Objective: identify which of 9 crystals that contain phosphorus has a minimum direct gap of 2.348 eV, within 0.100 eV. The minimum direct gap is calculated for one candidate at a time with G0W0@r2SCAN in VASP. Structural relaxation was performed separately, with r2SCAN.

Known values of mean atomic mass for all candidates:

| candidate | mean atomic mass (u) |
|---|---|
| Ga4AsP3 (R3m) | 56 |
| InP (zinc blende) | 73 |
| Ga5SbAsP3 (R3m) | 64 |
| Al7Sb2As2P3 (R3m) | 48 |
| B5SbAsP3 (R3m) | 34 |
| B7Sb2As2P3 (R3m) | 40 |
| BP (wurtzite) | 21 |
| B4AsP3 (R3m) | 26 |
| CsP2H5O8 (P-1) | 20 |

Selection rule, valid for crystals that contain phosphorus: a higher mean atomic mass mostly indicates a smaller minimum direct gap, according to earlier results.

For B4AsP3, the first crystal calculated, the minimum direct gap comes out as 3.585 eV. To lower the result, B5SbAsP3 is chosen, whose mean atomic mass is higher (34 u). Its value is 2.324 eV. The value lies within the tolerance around the target of 2.348 eV, so this crystal is the one sought.